# Protocol: setting the volume per atom of IrO2 (rutile) through the biaxial strain in the (100) plane

The aim of this experiment is to find the biaxial strain in the (100) plane at which IrO2 (rutile) has a volume per atom of 10.74 Å³, with a tolerance of 0.01 Å³. The runs use optB88-vdW in SIESTA. The possible settings for a run are limited to -2.25, -1.5, -0.75 and 0 %, so the answer has to be found among these values.

Starting at 0 %, the result is 10.87 Å³. The present result is too high, and stretching a crystal usually gives it more volume. This points to -1.5 % as the next setting. There the value comes out at 10.78 Å³. The last two runs, joined by a straight line, point to roughly -2.17 %. The closest setting that can be used is -2.25 %, and it yields 10.73 Å³. That is within the tolerance, and no further run is needed.